### Searching point defects in crystals that contain molybdenum for a target change in volume per atom

This search targets a change in volume per atom of −1.37 % (within 0.10 %) among 9 point defects in crystals that contain molybdenum. I calculate candidates one by one with r2SCAN+D3(BJ) in VASP. Earlier calculations give the distance to the site's neighbours for each candidate, as summarised below.

```
candidate  crystal structure                      defect  mean distance to neighbours (Å)
TiMoSe4                P-6m2                    11.1% Nb                           2.5638
W2Mo2Se7S                 Pm   P-doped, cell of 24 atoms                           2.3899
Mo2Se3S                 P3m1  Sb-doped, cell of 24 atoms                           2.7543
Mo4Se5S3                P3m1  Sc-doped, cell of 36 atoms                           2.5854
VMoTe3Se                P3m1   P-doped, cell of 24 atoms                           2.3761
MoSnS4                 P-6m2                      25% Cl                           2.7917
TiMoSe2S2               P3m1  As-doped, cell of 24 atoms                           2.6365
W2Mo2SeS7               P3m1                     14.3% P                           2.4094
TiMoS4                 P-6m2  Cl-doped, cell of 24 atoms                           2.4942
```

I guide the selection by a trend seen in earlier results for point defects in crystals that contain molybdenum: a larger distance to the site's neighbours mostly comes with a larger change in volume per atom. A first calculation for P-doped VMoTe3Se yields −2.07 %. Too low. A crystal with a larger distance to the site's neighbours comes next, namely P-doped W2Mo2Se7S at 2.3899 Å, which gives −1.38 %. I therefore take this crystal as the one I was looking for, since its result meets the target within the tolerance. In total I made two runs.